The question addressed here is what pressure gives MgFePbH6 (F-43m) a density of 6.57 g/cm³, to within 0.06 g/cm³. Each step is a calculation with PBEsol, carried out in GPAW. The available settings are limited to 0, 4, 8, 12 and 16 GPa.

Starting at 0 GPa, the value obtained is 5.95 g/cm³. The value so far is too low. Since pressure raises the density, the next run used 8 GPa, which gave 6.58 g/cm³. As this is close enough to the target of 6.57 g/cm³, no further runs were needed. By interpolation, the value of exactly 6.57 g/cm³ corresponds to roughly 7.87 GPa.